Screening crystals that contain niobium by Debye temperature

I am looking for a crystal among 11 crystals that contain niobium whose Debye temperature is 194 K, within 10 K. Each candidate is calculated in turn with PET-OMAD-S in UPET 0.3.1.

The volume per atom of each candidate is known from earlier calculations and is listed below.

```
candidate          volume per atom (Å³)
NbCu3Se4 (I-42m)                 21.128
Rb2NbBiO6 (Fm-3m)                13.998
KNbO3 (R3m)                      12.869
Ta2NbW3 (Cmmm)                   16.524
Ta3Nb3P4N2 (C2)                  13.985
NbGeO4 (I-4m2)                   12.233
Ti2NbW3N6 (P3m1)                  9.915
Nb2SiC (P-6m2)                   13.575
TiNbMo2Si8 (Pm)                  13.880
TaNbWMoAs8 (Cm)                  17.184
TaNbC2 (P4/nmm)                  10.986
```

Among crystals that contain niobium, the volume per atom and the Debye temperature have mostly moved in opposite directions in earlier results: where the volume per atom is larger, the Debye temperature is usually lower. The search uses this as a guide.

First candidate: KNbO3, with a Debye temperature of 434 K. Above target. The next choice is TaNbWMoAs8, with a larger volume per atom of 17.184 Å³, giving 376 K. Too high, so I pick NbCu3Se4, whose volume per atom is larger at 21.128 Å³. Its result is 192 K. This is the crystal that was looked for, so the search ends here.